**Thickness of a hydrogen-capped film with (001) faces as a control on the minimum direct gap of Si (diamond)**

We ask at which thickness of a hydrogen-capped film with (001) faces the minimum direct gap of Si (diamond) reaches 2.70 eV, within 0.06 eV, and answer this with calculations using HSEsol in VASP 6.6.1. All calculations start from structures that PBE had already relaxed. We restrict the runs to 5.5, 9.6, 13.7 and 17.8 Å, and no intermediate settings are computed.

We begin at 17.8 Å and obtain 1.48 eV. The initial run, at the extreme setting, undershoots. Since nothing lies further out, the search continues inward with 13.7 Å, which returns 1.61 eV. A further step in the same direction, to 5.5 Å, follows and gives 2.73 eV. With this result inside the tolerance, the search concludes.

For reference, the table below gives the full sequence of runs described so far.

\begin{tabular}{lr}
\hline
thickness (Å) & minimum direct gap (eV) \\
\hline
17.8 & 1.48 \\
13.7 & 1.61 \\
5.5 & 2.73 \\
\hline
\end{tabular}